**Finding the biaxial strain in the (0001) plane that sets the volume per atom of Zr2Hf2Se5S3 (P3m1)**

Target: a volume per atom of 24.0 Å³ for Zr2Hf2Se5S3 (P3m1), within 0.1 Å³. Setting: biaxial strain in the (0001) plane. Method: PBE+D3(BJ) in VASP 6.6.1. Calculations are available only at 0, +1, +2 and +3 %.

We start at 0 %. This gives 23.3 Å³.

So far the value is too low. The next setting is +2 %, chosen because stretching a crystal usually gives it more volume. It gives 24.0 Å³. The target is reached within the tolerance. In total, two runs were made.